## B2SbAs (Cm): finding the strain along [100] under uniaxial stress that gives the wanted mean nearest-neighbour distance

The task: find the strain along [100] under uniaxial stress at which B2SbAs (Cm) has a mean nearest-neighbour distance of 2.1249 Å, within 0.0007 Å. We use PBEsol in VASP for each run. Keep the available settings in mind. They are 0, +1, +2 and +3 %, and nothing in between.

At 0 %, the first run gives 2.1190 Å. The last value was too low. Since stretching a crystal usually moves its atoms apart, the right move is toward +1 %. The result there is 2.1229 Å.

The value moved toward the target, but not all the way. The next setting is +2 %, further on. There we get 2.1264 Å. The target of 2.1249 Å is bracketed by +1 % and +2 %, which are neighbouring settings. Both results still fall outside the tolerance. We report +2 % as the closest, with 2.1264 Å. If we draw a straight line between the two results, the target sits at about +1.6 %.

The following table sums up the runs. Rows follow the order in which they were made.

```
strain (%),mean nearest-neighbour distance (Å)
0,2.1190
1,2.1229
2,2.1264
```